Search among 10 crystals that contain nickel for one with a density of 9.06 g/cm³, with a tolerance of 0.20 g/cm³. The density of each candidate is calculated in turn, with SevenNet-0 in SevenNet.

Candidates and their known mean atomic mass:

\begin{tabular}{lrr}
\hline
candidate & structure & mean atomic mass (u) \\
\hline
ZrHfNi6B & P4mm & 70 \\
CoNiPtSi6 & P3m1 & 53 \\
CoNiCu4Sn2 & C2/m & 76 \\
MnNi & R-3m & 57 \\
La2Al8Ni & P4/mmm & 50 \\
Ni3Si5As & P3m1 & 43 \\
NiCu3Pt2 & Cm & 107 \\
Co3NiSi4 & R3 & 43 \\
CoNi2 & CdI2 type & 59 \\
Nb2Ni & I4/mcm & 82 \\
\hline
\end{tabular}

Within crystals that contain nickel, earlier results mostly pair a higher mean atomic mass with a higher density. The selection follows this.

A first calculation on Co3NiSi4 returns 6.55 g/cm³. Too low. Next is CoNi2, which has a higher mean atomic mass (59 u), giving 8.98 g/cm³. This is the crystal we were looking for, so the search stops here.